The task is to find, among 12 selenium-doped crystals, a crystal whose maximum gap near the Fermi level is 0.75 eV to within 0.05 eV. Each candidate is calculated separately using the unnamed code with r2SCAN+D3(BJ)-ATM.

Earlier calculations already provide the change in volume per atom of each candidate. I list these values here.

| candidate | crystal structure | defect | change in volume (%) |
|---|---|---|---|
| SrTiO3 | I4/mcm | Se-doped, cell of 40 atoms | 5.1 |
| Cu2AgPS4 | Pmn2_1 | Se-doped, cell of 32 atoms | 1.1 |
| Ga5As4P | Cm | Se-doped, cell of 50 atoms | 1.1 |
| LaBiTe2O | P4/nmm | Se-doped, cell of 30 atoms | -1.1 |
| WMoS4 | Cm | Se-doped, cell of 36 atoms | 0.7 |
| InSbS | C2/m | Se-doped, cell of 36 atoms | 0.5 |
| Ta2O5 | Cmmm | Se-doped, cell of 42 atoms | -0.1 |
| Al4SbAsP2 | R3m | Se-doped, cell of 32 atoms | -1.8 |
| GeBiTe3 | P-31m | Se-doped, cell of 30 atoms | -0.8 |
| Al2GaAs2P | Cm | Se-doped, cell of 36 atoms | 0.5 |
| Ba2LaRuO6 | P-1 | Se-doped, cell of 40 atoms | 3.6 |
| KClO3 | P2_1/m | Se-doped, cell of 40 atoms | 1.1 |

I used a trend from earlier results for selenium-doped crystals. Those with a larger change in volume per atom mostly also have a larger maximum gap near the Fermi level.

I started with Se-doped SrTiO3. Its maximum gap near the Fermi level comes out as 1.92 eV.

Above target, so the next candidate is Se-doped Ba2LaRuO6, with a smaller change in volume per atom of 3.6 %. It gives 0.91 eV.

The value is above the target. I therefore chose Se-doped Cu2AgPS4, with its smaller change in volume per atom of 1.1 %, and got 1.48 eV.

The result for Se-doped Cu2AgPS4 moved away from the target, against the rule of thumb, so the change in volume per atom is not all that counts. I continue the search. Since the result is too high, I moved to Se-doped Ta2O5, whose change in volume per atom is smaller at -0.1 %. The result is 1.89 eV.

Against the rule of thumb, Se-doped Ta2O5 took the result further from the target. The change in volume per atom is clearly not the only factor, and the search goes on. Since the result is too high, I moved to Se-doped LaBiTe2O, whose change in volume per atom is smaller at -1.1 %. The result is 0.72 eV.

This crystal is the one that matches the target of 0.75 eV, so the search is complete.